Question: at which strain along [010] under uniaxial stress does the minimum direct gap of TiO2 (Pbcn) come to 2.612 eV, within 0.005 eV? I answer it with PBE calculations in VASP. My choice is limited to -3, -2, -1 and 0 %.

At 0 % the result is 2.621 eV. I started at one end of the available settings and the value was too high. Every remaining setting lies on one side. With −2 % the value is 2.548 eV.

The results at −2 % and 0 % bracket the target. At −1 %, between them, I get 2.597 eV. The results for −1 % and 0 % lie on either side of 2.612 eV, and these two settings are neighbours. Both are outside the tolerance, so the search stops here. 0 % comes closest, with 2.621 eV. A linear estimate gives −0.4 % for the target.